Matching a wanted maximum zone-centre phonon frequency without LO shift among crystals that contain niobium

Our task is to find, among 13 crystals that contain niobium, a crystal whose maximum zone-centre phonon frequency without LO shift is 585.6 cm⁻¹, within 20.0 cm⁻¹. Each candidate is calculated in turn with PET-OMat-S, using UPET 0.3.1. For each candidate, the table lists the volume per atom from earlier calculations.

```
candidate          volume per atom (Å³)
ZrNbCu2 (Pmma)                    16.35
Zr2TiNbSi4 (Pmm2)                 16.78
ScNbSi4 (I4/mmm)                  17.68
TaNbMo2 (C2/m)                    16.92
Hf2NbGeO8 (Pmm2)                  11.18
Nb3W (P4/mmm)                     17.64
Ti3NbN4 (I4/mmm)                  10.01
NbAl (WC type)                    17.47
ZrTi2NbSi4 (Pmm2)                 16.06
TaNb4C5 (P-6m2)                   11.72
NbW2Mo (Pmmm)                     16.52
NbVN2 (P3m1)                      12.18
Ta2NbN3 (P-3m1)                   10.99
```

A useful guide comes from earlier results for crystals that contain niobium. Those with a larger volume per atom mostly have a lower maximum zone-centre phonon frequency without LO shift, so we pick candidates with this in mind.

The search opens with ZrTi2NbSi4. Its maximum zone-centre phonon frequency without LO shift is 386.5 cm⁻¹. Too low, then, and so the next candidate should have a smaller volume per atom. We take NbVN2 (12.18 Å³) and find 570.7 cm⁻¹. The search is finished, since this crystal comes close enough to 585.6 cm⁻¹. It took two runs.